A target density of 2.455 g/cm³ for SiO2 (P6_222), within 0.007 g/cm³, is approached by varying the biaxial strain in the (10-10) plane, with each run computed using MACE-MPA-0 in MACE. Runs could be performed at -3, -1.5, 0, +1.5 and +3 % only.

The search is started at 0 %, where 2.378 g/cm³ is obtained. Because stretching a crystal usually lowers its density and the current value was too low, -1.5 % was chosen for the next run, giving 2.414 g/cm³. A linear estimate from the last two runs places the target near -3.2 %, so the closest available setting, -3 %, is used next and yields 2.452 g/cm³. This result is within the tolerance, so the search was concluded.